It is to be found which of 14 crystals of three elements reaches an effective hole mass of 0.315 mₑ to within 0.060 mₑ. For this, vdW-DF-cx calculations in SIESTA 5.4.2 are run on one candidate at a time. Relaxation of the crystal structures was carried out earlier with PBE. The following table lists the band gap of the candidates, taken from earlier calculations.

```
candidate  structure  band gap (eV)
TiGe3O8         Immm          1.445
Sc5AlN6         P31m          0.728
SiSn3C4         Amm2          0.863
ScAl2N3           Cc          2.909
Si4Ge5Sn        Imm2          0.346
La4Te3N2        Pnnm          0.600
MgTiO3           R3m          2.323
Hf5SnN8        F-43m          0.795
MgHfO3           R3m          1.936
Zr3Ge3N8        R-3m          1.099
GaAlSb2           Cm          0.477
ScBO3           R-3c          4.141
AlB5N6          P31m          5.164
ZrHf3O8         P2/m          3.578
```

The selection is guided by a trend seen in earlier results for crystals of three elements: where the band gap is larger, the effective hole mass is mostly larger as well.

A first calculation was made for ScBO3, giving 1.721 mₑ. That is too high, so the next candidate should have a smaller band gap: SiSn3C4, with a band gap of 0.863 eV. It gives 0.279 mₑ. This is the crystal that was looked for, and no further candidates are examined. In total, two runs were required.